The question addressed is which biaxial strain in the (0001) plane gives AlBAs2 (R3m) a minimum direct gap of 0.622 eV to within 0.020 eV. The answer comes from a series of LDA calculations in CP2K 2026.2. No runs can be made between the listed settings, which are -1, 0, +1 and +2 %.

The initial run is made at 0 % and returns 0.747 eV. This is too high, and a single run does not show which way the setting should move, so a second run follows at -1 %. It gives 0.833 eV. A linear estimate based on the last two runs gives about +1.5 %, and the run at the nearest available setting, +1 %, results in 0.661 eV. The value approached the target but did not reach it, so the next run is made further along, at +2 %, giving 0.574 eV. No available setting meets the tolerance. The target of 0.622 eV lies between the results of the neighbouring settings +1 % and +2 %, but both miss it by too much. Of the two, +1 % comes closest with 0.661 eV, and linear interpolation places the target at roughly +1.4 %.